Which biaxial strain in the (001) plane gives Li3Sb (Fm-3m) a minimum direct gap of 2.285 eV? A deviation of up to 0.010 eV is accepted. The minimum direct gap is calculated with LDA in FLEUR. r2SCAN was used for the relaxation that preceded these calculations. Only -1.6, -0.8, 0, +0.8 and +1.6 % are open to calculation.

The first setting tried is +1.6 %. It yields 2.175 eV.
The result is too low, and the first run sat at the edge of the range. So only one direction is left. Running +0.8 % gives 2.229 eV.
Assuming a straight line through the last two runs, the target falls at about -0.03 %. The nearest setting, 0 %, gives 2.288 eV.
Close enough to the target of 2.285 eV. The search ends after three runs.